The task is to find the pressure that gives BaSe (rock salt) an elastic constant C11 of 99.26 GPa, to within 2.00 GPa. The runs use PBEsol in Quantum ESPRESSO. Calculations are available only at the following settings: 0, 1, 2 and 4 GPa.

Starting at 0 GPa, the run gives 94.54 GPa. Starting at an extreme setting gave a value below the target. The remaining candidates therefore all lie on one side, and 1 GPa is tried next. The result is 105.89 GPa. No setting meets the tolerance. The target of 99.26 GPa lies between the results for the neighbouring settings 0 GPa and 1 GPa, but neither is close enough. The nearer one is 0 GPa, with 94.54 GPa. A straight line between the two results reaches the target at about 0.4 GPa.